We search 12 crystals of two elements for one with a volume per atom of 27.7 Å³, within 0.5 Å³, computing candidates one by one with GFN1-xTB in tblite.

Each candidate's mean atomic mass is known beforehand and given below.

| candidate | structure | mean atomic mass (u) |
|---|---|---|
| Ge3Sn | P-6m2 | 84.15 |
| Si2Sn | Cm | 58.29 |
| RhRu7 | Amm2 | 101.30 |
| Si9Ge5 | R3m | 43.99 |
| GeC5 | P3m1 | 22.11 |
| Ge3Sn5 | Cm | 101.43 |
| Ge5Sn3 | R3m | 89.91 |
| Ge5C3 | Amm2 | 49.90 |
| GeC3 | P-6m2 | 27.17 |
| SiGe3 | Cmcm | 61.49 |
| Si13Ge3 | Cm | 36.44 |
| SiGe | P6_3mc | 50.36 |

Guiding the search is a trend seen earlier in crystals of two elements, whose members with a higher mean atomic mass mostly show a larger volume per atom.

First up is Ge5C3: 15.7 Å³. With the result too low, we turn to Ge3Sn5, which has a higher mean atomic mass (101.43 u). Result: 29.6 Å³. A linear estimate based on the last two results gives a mean atomic mass of about 94.39 u. Of the remaining crystals, Ge5Sn3 is closest at 89.91 u, and its result is 27.6 Å³. That matches the target of 27.7 Å³, and the search among crystals stops here.